Finding the biaxial strain in the (001) plane at which Al2CuAg (P2/m) reaches a chosen strain normal to the plane

Using VASP 6.6.1 and PBE, we search for the biaxial strain in the (001) plane at which Al2CuAg (P2/m) reaches a strain normal to the plane of 3.9 % within 0.3 %. Calculations are available only at the following settings: -2.4, -1.2, +1.2 and +2.4 %.

We begin at +1.2 % and obtain -1.4 %. Recall that a crystal that is stretched in a plane usually gets thinner across it. The value so far being too low, the next run takes -2.4 %, and the result is 4.0 %. We have reached the target of 3.9 % within the tolerance, so we stop. For exactly 3.9 %, interpolation between the runs gives about -2.33 %.